The aim is a lattice parameter c of 9.60 Å (tolerance 0.02 Å) for Ga2SeS2 (P-3m1), to be reached by varying the pressure. Calculations use PBE+D3(BJ) in GPAW. Only the settings 0, 1, 2 and 4 GPa are admissible for the calculations.

We start at 4 GPa and obtain 9.24 Å.

1 GPa is chosen next because the value is too low and pressure usually shortens the lattice parameters. This run gives 9.46 Å.

Drawing a straight line through the last two results points to about -0.9 GPa. The run at 0 GPa, closest to this, gives 9.60 Å.

No further adjustment is required, as this result meets the tolerance.